ThLaW2B8 (Amm2) and biaxial strain in the (001) plane: a step-by-step search for a wanted density

Suppose we want the density of ThLaW2B8 (Amm2) to be 10.309 g/cm³, within 0.020 g/cm³. At which biaxial strain in the (001) plane does this happen? We find out through calculations with PBEsol, run in the unnamed code. Only -1.5, -0.75, 0, +0.75 and +1.5 % are available as settings for the runs, and any answer must be chosen from among them.

Our first calculation, at 0 %, yields 10.181 g/cm³. With a value that is too low, we can use what physics tells us to pick the next setting. In this case stretching a crystal usually lowers its density, which points toward -1.5 %, and that setting gives 10.416 g/cm³. A straight line through the last two runs reaches the target at about -0.82 %. The nearest setting available is -0.75 %, and it gives 10.298 g/cm³. This is close enough to 10.309 g/cm³ to count as a match, so no further runs are needed. In total we made three runs.